### Finding a target transverse speed of sound among crystals that contain tantalum

Among 15 crystals that contain tantalum, one with a transverse speed of sound of 2.73 km/s, within 0.07 km/s, is sought. Calculations use PET-MAD-S 1.6 in UPET 0.3.1, for one candidate at a time. The following table lists the volume per atom of the candidates. All values come from earlier calculations.

| candidate | structure | volume per atom (Å³) |
|---|---|---|
| Hf2TaC3 | Immm | 11.949 |
| HfTaW2N4 | Cm | 10.643 |
| TaW7 | P-4m2 | 16.416 |
| TiTaMo2 | Heusler | 16.445 |
| Hf3TaSiGe | Aem2 | 18.091 |
| Ta3VS10 | P-4 | 22.989 |
| Ta4NbC5 | R-3m | 11.144 |
| Ta2Nb2MoC5 | R-3m | 11.051 |
| Ti2Ta2Si3Ge | Pm | 15.723 |
| Ti2Ta3C5 | I4/mmm | 10.768 |
| TaV6 | I4/mmm | 14.229 |
| ZrTaSi2 | R-3m | 17.947 |
| TaNbAs2 | Imm2 | 17.466 |
| TiTa2NbC4 | C2/m | 10.905 |
| Ti2TaNbSi8 | Pm | 14.378 |

Among crystals that contain tantalum, earlier results link a larger volume per atom to a lower transverse speed of sound in most cases. This guides the search.

We start with HfTaW2N4. The calculated transverse speed of sound is 3.52 km/s.

Since the result is too high, Ti2TaNbSi8 comes next. Its volume per atom of 14.378 Å³ is larger. The calculation gives 4.10 km/s.

For Ti2TaNbSi8, the value moved away from the target, contrary to the rule of thumb. The volume per atom alone does not decide the result. We continue. Since the result is too high, Ta3VS10 comes next. Its volume per atom of 22.989 Å³ is larger. The calculation gives 2.15 km/s.

This lies below the target. We therefore try Hf3TaSiGe, whose volume per atom is smaller, at 18.091 Å³. Its result is 2.71 km/s.

This is the crystal that was sought.